The question was at which strain along [0001] under uniaxial stress the transverse strain of ZrMoCN (P3m1) reached −0.5 %, within 0.1 %. I answered it with calculations using PET-MAD-S 1.6 in UPET 0.3.1. Only the settings -3, -1.5, +1.5 and +3 % were available for runs, so I could not check anything in between.

Starting at −3 %, I got 1.0 %.

The result so far was too high, and a crystal that is stretched in one direction usually shrinks across it. That pointed to −1.5 % as the next setting, which gave 0.5 %.

From a linear estimate based on the last two runs, the target lay at about +1.5 %. I used +1.5 %, the nearest setting available, and got −0.5 %.

That was within the tolerance of the target, so the search stopped there.